Goal: find the pressure at which the volume per atom of HfSeS (C2/m) equals 23.3 Å³ to within 0.2 Å³. Method: r2SCAN+rVV10 calculations in VASP. Runs can be done at 0, 1.5, 3, 4.5 and 6 GPa, and at no other setting.

We start at 1.5 GPa. The result is 22.9 Å³. The next run uses 0 GPa and gives 23.9 Å³. This choice follows from two facts: the value so far is too low, and pressure lowers the volume per atom. The target of 23.3 Å³ lies between the results of 0 GPa and 1.5 GPa. These two settings are neighbours, so there is nothing left to try between them, and neither result is within the tolerance. The closer result belongs to 1.5 GPa, at 22.9 Å³. By linear interpolation, the target would be reached at about 0.9 GPa.